This search seeks the biaxial strain in the (11-20) plane for which the mean nearest-neighbour distance of GaN (wurtzite) equals 1.977 Å within 0.001 Å. All runs are PET-OMat-S+D3(BJ) calculations in UPET. Only the settings 0, +1.2, +2.4 and +3.6 % are available for calculation.

The search starts at 0 %, which gives 1.954 Å. The last result was too low. The relevant physical fact is that stretching a crystal usually moves its atoms apart. Accordingly, +1.2 % was chosen next. This run gave 1.962 Å. A straight line through the last two runs reaches the target at about +3.5 %. The nearest available setting is +3.6 %, which gives 1.977 Å. The deviation from 1.977 Å is within the tolerance. In total, the search took three runs.